Task for ZnCdHgS3 (P3m1): tune the biaxial strain in the (0001) plane until the mean nearest-neighbour distance hits 2.396 Å, within 0.001 Å. All runs use PBEsol in VASP. We can run the calculations only at -3.6, -2.4, -1.2 and 0 %.

We begin with 0 %, which yields 2.425 Å.
The current value is too high. Because stretching a crystal usually moves its atoms apart, the search continues with −2.4 % and gets 2.406 Å.
The linear estimate from the last two runs points to −3.7 %. We run at −3.6 %, the closest setting we have, and get 2.396 Å.
That is within the tolerance. The search takes three runs in total.